Goal: a defect formation energy of 3.216 eV, with a tolerance of 0.200 eV. Candidates: 12 point defects in crystals that contain titanium. Method: MACE-MPA-0 in MACE 0.3.16, one crystal per run. The maximum shift of a host atom of every candidate is known from earlier calculations and listed below.

```
candidate   crystal structure                                                       defect  max. shift of a host atom (Å)
ZrTiTe2Se2                  –  Te vacancy (next to 2 Ti and 1 Zr), sheet, cell of 35 atoms                          0.352
HfTi2N3                 P-3m1                          Hf-on-Ti antisite, cell of 24 atoms                          0.045
Mg2TiGeO6                  R3            Ge-on-Mg antisite (site 2 of 2), cell of 40 atoms                          0.132
ZrTi2N3                I4/mmm                                 Zr vacancy, cell of 29 atoms                          0.121
Hf3Ti3C2N4                 Cm          C vacancy (next to 4 Hf and 2 Ti), cell of 35 atoms                          0.154
HfTi3N4                  C2/m            Hf-on-Ti antisite (site 1 of 2), cell of 32 atoms                          0.058
Ti2NbCo8W                Pmm2  Ti vacancy (next to 12 Co, 2 Nb and 2 Ti), cell of 23 atoms                          0.266
Ti7WC4                    R3m           C vacancy (next to 5 Ti and 1 W), cell of 23 atoms                          0.103
Ti2BrN2Cl                   –                   Br-on-Cl antisite, sheet, cell of 24 atoms                          0.035
TiSiC2                   P3m1                             C interstitial, cell of 37 atoms                          0.545
ZrTiN2                   R-3m                             N interstitial, cell of 29 atoms                          0.602
TiO2                   C222_1                                 Ti vacancy, cell of 35 atoms                          1.412
```

Among point defects in crystals that contain titanium, those with a larger maximum shift of a host atom mostly have a higher defect formation energy, according to earlier results. The choice follows that. The Hf-on-Ti antisite in HfTi3N4 comes first, with a defect formation energy of -0.014 eV. Too low. A crystal with a larger maximum shift of a host atom comes next: the N interstitial in ZrTiN2, at 0.602 Å. It gives 3.193 eV. With this result, the crystal sought is identified.